This search went through 13 crystals that contain tungsten to find one with a linear thermal expansion coefficient at 300 K of 7.9 ×10⁻⁶/K, within 0.3 ×10⁻⁶/K, with the linear thermal expansion coefficient at 300 K obtained for each candidate in turn from PBEsol calculations in VASP.

We started from the bulk modulus of the candidates, which earlier calculations had already provided, as given below.

| candidate | structure | bulk modulus (GPa) |
|---|---|---|
| TaW2 | I4/mmm | 285.35 |
| W2Mo | I4/mmm | 310.32 |
| Ti2PtW | P4/mmm | 217.40 |
| WP | I4_1md | 261.37 |
| NbWSi4 | P4/mmm | 207.35 |
| BaWO4 | I4_1/a | 63.10 |
| WTeS | F-43m | 68.10 |
| SrWS4 | I4_1/a | 37.89 |
| Pt2W | Immm | 326.32 |
| WGe3O8 | Immm | 198.26 |
| WN | WC type | 406.50 |
| PtW | Pmma | 330.20 |
| NbW3 | P4/mmm | 288.55 |

For crystals that contain tungsten, earlier results had shown that the bulk modulus and the linear thermal expansion coefficient at 300 K mostly moved in opposite directions, with a higher bulk modulus giving a smaller linear thermal expansion coefficient at 300 K. We relied on this when choosing.

The calculation for the first candidate, TaW2, gave 4.7 ×10⁻⁶/K. That was too low, so a crystal with a lower bulk modulus came next: WGe3O8, whose bulk modulus was 198.26 GPa. It gave 8.0 ×10⁻⁶/K. This crystal met the requirement, and no further candidates were checked.